### Finding the pressure that gives Y2Al5BN8 (P3m1) a target minimum direct gap

Runs with vdW-DF-C09 in SIESTA are used to find the pressure at which the minimum direct gap of Y2Al5BN8 (P3m1) equals 2.371 eV within 0.006 eV. Before these calculations, the crystal structures had been relaxed with PBE. Calculations are available only at the following settings: 0, 3, 6 and 9 GPa.

At 0 GPa, the result is 2.260 eV. Starting at an extreme setting gave a value below the target. The remaining candidates therefore all lie on one side, and 6 GPa is tried next. The result is 2.384 eV. The target lies between the results at 0 GPa and 6 GPa, so 3 GPa comes next. It gives 2.368 eV. This lies within the tolerance of the target, so the search ends after three runs. Between the runs, an interpolation places 2.371 eV at about 3.56 GPa.